SevenNet-0 calculations in SevenNet 0.13.0 are used to find at which share of La replaced by Y the lattice parameter b of LaTeO (Cmce) equals 6.215 Å, within 0.010 Å. Calculations can be carried out only at the following settings: 0, 25, 50, 75 and 100 %.

The first run, at 75 %, gives 6.071 Å. To find the direction, a second run is made at 25 %, because the first value is too low. The result is 6.169 Å. A straight line through the last two runs reaches the target at about 2 %. The nearest available setting is 0 %, which gives 6.217 Å. This meets the target of 6.215 Å within the tolerance, and no further runs are needed after three runs.